We seek the thickness of a film with (11-20) faces at which the minimum direct gap of Li2BrCl (P3m1) comes to 5.30 eV, within 0.01 eV. Each run is a calculation with PBE in GPAW. The structures used here come from an earlier relaxation with PBEsol. The settings open to calculation are 4, 8, 12 and 16 Å.

We begin at 12 Å. The result is 5.32 eV.

This is too high. One run does not show which way to go, so a second run follows at 8 Å. It gives 5.37 eV.

The direction was wrong, so the search reverses. The run at 16 Å gives 5.30 eV.

With this result the target is met within the tolerance. In total the search took three runs.